Task: determine the biaxial strain in the (0001) plane for which the band gap of HfTiSi2C4 (P3m1) equals 1.066 eV to within 0.010 eV, using PBE calculations in VASP 6.6.1. The runs are restricted to -3, -1.5, 0, +1.5 and +3 %, and no other settings are available.

At 0 % the result is 1.016 eV.

This is too low, and one run does not show which way to go, so a second run is made at +3 %. It gives 1.130 eV.

A straight line through the last two runs reaches the target at about +1.3 %. The nearest available setting is +1.5 %, which gives 1.070 eV.

This falls within the tolerance, which ends the search.

Below is a summary of every run, listed in the order in which it was done.

| strain (%) | band gap (eV) |
|---|---|
| 0 | 1.016 |
| 3 | 1.130 |
| 1.5 | 1.070 |